Which of 16 crystals of space group P-6m2 has a band gap of 1.368 eV, within 0.100 eV, was determined by calculating the band gap of the candidates one by one with rSCAN in GPAW. The structures used here were obtained from a preceding relaxation with r2SCAN.

The table below summarizes the mean atomic mass of the candidates, which was known prior to the search.

```
candidate  mean atomic mass (u)
CuPd2Sn                    98.8
TaCo4W                    100.1
Ca3ZnO4                    31.2
Sc5GaN6                    31.5
BeAl2P2S                   26.2
Ba2Cu2AsP                  84.6
BeIn2P2S                   55.4
Y5GaN6                     49.9
ZnSiN2                     30.4
Cd2SeS                     84.0
Mg3ZnO4                    25.3
Zn2SeS                     60.4
TiMoGe2                    72.3
Lu2BeP2S                   75.5
Zr4SeC2S                   62.5
TaVCo6                     73.2
```

Candidates were selected with the help of earlier results for crystals of space group P-6m2, which show that a higher mean atomic mass mostly coincides with a smaller band gap.

The search was started with Ba2Cu2AsP, giving 0.000 eV.

As the value was too low, Y5GaN6 was taken next because of its lower mean atomic mass of 49.9 u. A value of 1.333 eV was obtained.

With this value, the crystal sought was found, and no further candidates were examined.